**Search among films that contain cadmium for a target ionisation energy**

This search goes through 11 films that contain cadmium to find an ionisation energy of 6.081 eV within 0.050 eV. The calculations use AM05 in SIESTA, one candidate at a time.

We list the band gap of the candidates in the table below. The values are taken from earlier calculations.

```
candidate            crystal structure                    film  band gap (eV)
CdHgTeSe(11-20)                    R3m                   4.5 Å           1.80
Cd3Hg3Te2Se4(11-20)                  –  7 Å, Se at the surface           0.97
Cd2SeS(11-20)                     P3m1                   4.2 Å           2.52
MgCd2HgSe4(010)                     Cm                   6.4 Å           1.70
Cd2Si2SbP3(11-20)                    –  8 Å, Sb at the surface           0.40
CdSiP2(11-20)                        –   8 Å, P at the surface           0.49
Cd3TeSeS(010)                       Cm                   6.5 Å           1.75
Cd2Si2AsP3(11-20)                    –  8 Å, As at the surface           0.48
Zn3Cd2S5(11-20)                    R3m                   3.9 Å           2.91
Cd3Hg3Te2S4(11-20)                   –   7 Å, S at the surface           0.75
HgCdTe2(11-20)                    P3m1                   9.2 Å           1.47
```

Among films that contain cadmium, a larger band gap mostly goes with a higher ionisation energy. This is known from earlier results. We use it to choose the next candidate.

Candidate 1 is Cd3TeSeS(010). Its ionisation energy is 5.545 eV. The result is below the target. A larger band gap is chosen next: Cd2SeS(11-20), with 2.52 eV, which gives 6.049 eV. This crystal meets the target within the tolerance. The search is complete.